Target volume per atom of Si3Sn2C3 (Cm) and the corresponding strain along [001] under uniaxial stress

A volume per atom of 15.710 Å³, within 0.008 Å³, was sought for Si3Sn2C3 (Cm) by varying the strain along [001] under uniaxial stress. All runs were performed with PET-OMat-S in UPET. Calculations can be performed only at the following settings: 0, +0.75, +1.5 and +2.25 %.

The first run, at 0 %, gave 15.546 Å³.

Because stretching a crystal usually gives it more volume, a value that is too low indicates on which side the next setting should lie. Accordingly, +1.5 % was tried, with a result of 15.659 Å³.

A straight line through the last two runs reaches the target at about +2.18 %. The nearest available setting, +2.25 %, gave 15.714 Å³.

This lies within the tolerance, and the search was ended after three runs.

The table below gives every run in the sequence in which it was carried out.

```
strain (%)  volume per atom (Å³)
0                         15.546
1.5                       15.659
2.25                      15.714
```